For Si5GeN8 (Pm), the share of Si replaced by Sn giving a lattice parameter b of 3.2750 Å, within 0.0200 Å, is located through PBEsol calculations in the unnamed plane-wave code. Runs are possible only at 0, 40, 60, 80 and 100 %.

A first calculation at 60 % yields 3.1765 Å. The value is below target. To find the direction, the next run is at 0 %: 2.9384 Å. A linear estimate from the last two runs puts the target at about 85 %. The run at 80 %, the closest setting, gives 3.2702 Å. This is close enough to 3.2750 Å. The search is complete.